# The pressure required for a target lattice parameter a in SrO (rock salt)

A series of PBEsol calculations with VASP 6.6.1 was used to identify the pressure at which the lattice parameter a of SrO (rock salt) comes to 4.9687 Å, within 0.0090 Å. Calculations are available only at the following settings: 0, 3, 6 and 12 GPa.

We began at 0 GPa, which yields 5.1341 Å. Because pressure usually shortens the lattice parameters, a value that is too high indicates on which side the target lies. The next run was therefore made at 6 GPa and yielded 5.0387 Å. From a linear estimate based on the last two runs, the target should be reached near 10.4 GPa. The run at 12 GPa, the nearest available setting, gives 4.9633 Å. This lies within the tolerance of the target value, and the search therefore stops here.